At which biaxial strain in the (11-20) plane does the band gap of AlGaInN3 (P3m1) reach 1.209 eV, within 0.002 eV? We answered this with calculations using PBE+D3(BJ) in PySCF 2.15.1. Before the calculations, the structures were relaxed with a different method, PBE. The available runs are restricted to -1.5, -0.75, 0, +0.75 and +1.5 %, and intermediate settings were not computed.

Starting at 0 %, we obtain 1.190 eV. As the result is too low and the direction is not yet known, a second run at +0.75 % followed, giving 1.117 eV. That step went the wrong way, so we moved to -0.75 %, on the other side, which gives 1.208 eV. That is close enough to the target, 1.209 eV, and the search stops here after three runs.